# Searching crystals with the Heusler structure for a given elastic constant C12

Here we look for a crystal among 14 crystals with the Heusler structure with an elastic constant C12 of 148.2 GPa, within 5.0 GPa, calculating the elastic constant C12 with r2SCAN in GPAW 26.7.0 candidate by candidate.

For each candidate, the mean nearest-neighbour distance is known from earlier calculations:

| candidate | mean nearest-neighbour distance (Å) |
|---|---|
| CsNa2Bi | 3.5549 |
| LiCo2Si | 2.3529 |
| LiPd2Ge | 2.6136 |
| LiNi2Ge | 2.4373 |
| MnPd2Sn | 2.7722 |
| LiPd2Si | 2.5653 |
| Ca2LiGa | 3.2443 |
| Cs2BrCl | 3.6708 |
| Ca2LiIn | 3.3411 |
| LiGa2Ni | 2.5322 |
| CsNa2As | 3.3421 |
| LiCrRu2 | 2.5117 |
| LiPd2Pb | 2.7910 |
| LiNi2Sn | 2.5756 |

As a guide, earlier results show that crystals with the Heusler structure with a larger mean nearest-neighbour distance mostly have a lower elastic constant C12.

First up is LiPd2Pb, with a result of 102.3 GPa.

To bring the value up, a crystal with a smaller mean nearest-neighbour distance is needed. LiNi2Ge, with a mean nearest-neighbour distance of 2.4373 Å, gives 145.4 GPa.

The result falls within the tolerance, so this crystal is the answer and no more candidates need checking.